Calculations with PET-OMat-S in UPET were used to determine the pressure at which the lattice parameter a of ZrMoN2 (R-3m) reaches 3.159 Å, within 0.003 Å. No settings other than 0, 5, 10 and 20 GPa were considered in the calculations.

At 0 GPa, the first run yields 3.218 Å. The next run used 10 GPa, which gave 3.187 Å. This setting was chosen on the side indicated by physics, since pressure usually shortens the lattice parameters and the preceding value was too high. A linear estimate through the last two results gives about 19.0 GPa. The closest available setting, 20 GPa, is used next and yields 3.159 Å. The target of 3.159 Å is met at 20 GPa, with 3.159 Å, after three runs.